**Biaxial strain in the (110) plane required for a given in-plane stress of InSb (zinc blende)**

Calculations with SG4 in VASP were used to establish at which biaxial strain in the (110) plane the in-plane stress of InSb (zinc blende) comes to -1.3 GPa, with a tolerance of 0.1 GPa. The runs are restricted to the settings -1.6, -0.8, +0.8 and +1.6 %.

The first run, at +1.6 %, gave 1.2 GPa.

Because more stretching needs more tensile stress, a result that is too high indicates on which side the next setting lies. +0.8 % was therefore run, giving 0.6 GPa.

A linear estimate from the last two results places the target near -1.73 %. The closest available setting is -1.6 %, which gave -1.3 GPa.

The required value of -1.3 GPa is reproduced within the tolerance. No further settings were tried.